An electron affinity of 4.9 eV, within 0.1 eV, is sought among 11 films with (010) faces that contain phosphorus, calculating the candidates one by one with HSE06@PBE in GPAW 26.7.0. The calculations start from structures relaxed earlier with PBE.

Earlier calculations give the band gap of each candidate, as listed in the table below.

| candidate | crystal structure | film | band gap (eV) |
|---|---|---|---|
| AlGa5P6(010) | Cm | 11.7 Å | 1.8 |
| Al3AsP2(010) | Imm2 | 5.9 Å | 0.9 |
| AlGa2P3(010) | Imm2 | 11.7 Å | 1.9 |
| Al2Ga2AsP3(010) | Cm | 9.8 Å | 2.2 |
| Ga3AsP2(010) | Imm2 | 11.8 Å | 1.7 |
| Al3GaAs3P(010) | Cm | 4.0 Å | 2.6 |
| GaAlP2(010) | Pmc2_1 | 6.7 Å | 2.4 |
| Al6SbAs4P(010) | Cm | 18.4 Å | 1.5 |
| Al4SbAsP2(010) | Cm | 10.1 Å | 1.3 |
| Al2InP3(010) | – | 12 Å, P at the surface | 1.8 |
| Al2Ga2InAs2P3(010) | Cm | 8.0 Å | 2.0 |

For films with (010) faces that contain phosphorus, earlier results show that a larger band gap mostly goes with a smaller electron affinity, and this guides the choice.

The first candidate is Al4SbAsP2(010), with an electron affinity of 4.3 eV.

Since the result is too low, Al3AsP2(010) is taken next, with its smaller band gap of 0.9 eV. It gives 4.9 eV.

The crystal sought is thus found, its value meeting the target of 4.9 eV within the tolerance.